At which biaxial strain in the (001) plane does the in-plane stress of SnPb3Te4 (P4/mmm) reach 1.7 GPa, within 0.2 GPa? This is answered with PBE calculations in VASP 6.6.1. Calculations can be carried out only at the following settings: -2.4, -1.2, +1.2 and +2.4 %.

The search starts at -1.2 %, which gives -1.5 GPa. At this stage the value is too low. Given that more stretching needs more tensile stress, +1.2 % is the setting to try next, and it gives 1.3 GPa.

This moved toward the target without reaching it, so +2.4 % is tried next and gives 2.3 GPa. Since +1.2 % and +2.4 % are adjacent settings whose results enclose the target of 1.7 GPa, no further setting can be tried, and neither result is within the tolerance. The closest value is 1.3 GPa, from +1.2 %. By linear interpolation, the target would be reached at about +1.7 %.